The task is set for InAs (zinc blende). At which biaxial strain in the (001) plane does its density come to 5.770 g/cm³, within 0.010 g/cm³? Calculations with PBEsol+D3 in SIESTA are used to answer this. No settings other than -4.5, -3, -1.5 and 0 % can be used for the runs.

The search is started at 0 %. The result is 5.618 g/cm³.
The present value is too low. The side to search is set by a known relation: stretching a crystal usually lowers its density. Accordingly -1.5 % is used. It yields 5.691 g/cm³.
By a linear estimate, about -3.1 % is needed. This is rounded to -3 %. There, 5.776 g/cm³ is obtained.
The run at -3 % gives 5.776 g/cm³. The target is met. The search took three runs.

The following table shows all runs described so far. Earlier runs are placed first.

| strain (%) | density (g/cm³) |
|---|---|
| 0 | 5.618 |
| -1.5 | 5.691 |
| -3 | 5.776 |